## Locating a desired formation energy among crystals that contain hafnium

Using PBEsol in VASP 6.6.1, the formation energy was computed candidate by candidate to find, among 12 crystals that contain hafnium, one at 0.42 eV/atom within 0.10 eV/atom. For all candidates, the mean atomic mass was available beforehand and is listed below.

| candidate | structure | mean atomic mass (u) |
|---|---|---|
| HfNiGe5 | P4/mmm | 85.76 |
| HfZnGa | P-62m | 104.53 |
| HfW | R-3m | 181.17 |
| Hf2TiNb2C2N3 | Imm2 | 65.67 |
| Hf2Ti3O10 | C2/m | 44.04 |
| HfTaW2Mo2 | Imm2 | 153.17 |
| LiHfGe | I4/mmm | 86.02 |
| HfNb2O6 | P-3m1 | 51.14 |
| Zr5Hf | P6/mmm | 105.77 |
| KHfTiBiO6 | F-43m | 57.04 |
| Zr2HfTiSe8 | P-42m | 86.71 |
| Sr4HfTiNb2O12 | I4/mmm | 47.73 |

The selection relied on a trend observed earlier for crystals that contain hafnium: where the mean atomic mass was higher, the formation energy was mostly higher as well. For LiHfGe, calculated first, the formation energy came out as -0.56 eV/atom. This result was too low, so a crystal with a higher mean atomic mass was taken next: Zr5Hf, with 105.77 u, gave -0.02 eV/atom. The result fell short of the target, so a candidate with a higher mean atomic mass was calculated next. For HfTaW2Mo2, with 153.17 u, the result was -0.06 eV/atom. With HfTaW2Mo2, the result moved in the wrong direction, which indicated that the mean atomic mass was not all that counted. Further candidates were calculated. As the result was too low, HfW followed, with a higher mean atomic mass of 181.17 u. It gave 0.43 eV/atom. This crystal was therefore identified as the one sought, and the search ended after four runs.